Candidates: 8 crystals that contain sulfur. Wanted: an effective electron mass of 0.238 mₑ, allowing 0.020 mₑ. Each is calculated in turn with SCAN in VASP 6.6.1. These calculations use geometries relaxed earlier with r2SCAN+rVV10.

The candidates and their minimum direct gaps, known from earlier runs:

| candidate | minimum direct gap (eV) |
|---|---|
| PtS2 (P6_3mc) | 1.40 |
| WMo3Te5S3 (Cm) | 0.85 |
| ScGeSbS4 (R3m) | 0.67 |
| PtSnS4 (P2/m) | 1.70 |
| Pb8Te3Se4S (Pm) | 0.49 |
| ZrS2 (P6_3mc) | 1.85 |
| WMoS4 (P-6m2) | 1.55 |
| GeSnTeS (R3m) | 0.46 |

Past results for crystals that contain sulfur: where the minimum direct gap is larger, the effective electron mass is mostly larger too. Choosing candidates on that basis.

For WMoS4, taken first, the calculated effective electron mass is 0.640 mₑ. That is above the target. Moved to a smaller minimum direct gap with ScGeSbS4, at 0.67 eV. Result: 0.964 mₑ. The result for ScGeSbS4 moved away from the target, against the rule of thumb, so minimum direct gap is not all that counts. Carrying on. Since the last result is too high, tried GeSnTeS (a smaller minimum direct gap, 0.46 eV) and got 0.234 mₑ. Match found: this is the crystal that was looked for. Search closed.